**Worked example: searching crystals that contain lutetium for a target longitudinal speed of sound**

Here is a search problem. Which of these 9 crystals that contain lutetium has a longitudinal speed of sound of 4.87 km/s to within 0.10 km/s? We answer it with SevenNet 0.13.0 at the SevenNet-l3i5 level, one candidate after another.

Each candidate's mean atomic mass is known in advance and listed here.

| candidate | mean atomic mass (u) |
|---|---|
| Lu2Sn2O7 (C2/m) | 63.6 |
| LuAlGa2O6 (Cm) | 43.7 |
| Lu4MgHgS8 (F-43m) | 84.4 |
| LuAl3O6 (R3) | 35.2 |
| La2LuAlO6 (R-3) | 57.6 |
| LuAl2GaO6 (R3) | 39.5 |
| LuGaIn2O6 (R3) | 57.0 |
| LuTeF (R-3m) | 107.2 |
| Rb2LuYMg8Sb8 (C2/m) | 80.2 |

This trend holds for crystals that contain lutetium in earlier results: a higher mean atomic mass mostly comes with a lower longitudinal speed of sound. It helps us decide which candidate to try.

The first candidate is LuAl2GaO6. Its longitudinal speed of sound comes out as 6.81 km/s. Since the result exceeds the target, the next candidate has a higher mean atomic mass. This is Rb2LuYMg8Sb8 (80.2 u), which gives 3.70 km/s. Using a linear estimate through the last two points, we aim for a mean atomic mass of about 64.9 u. That leads us to Lu2Sn2O7, with 63.6 u, and the result is 4.91 km/s. The result is close enough, so the search can stop here with this crystal.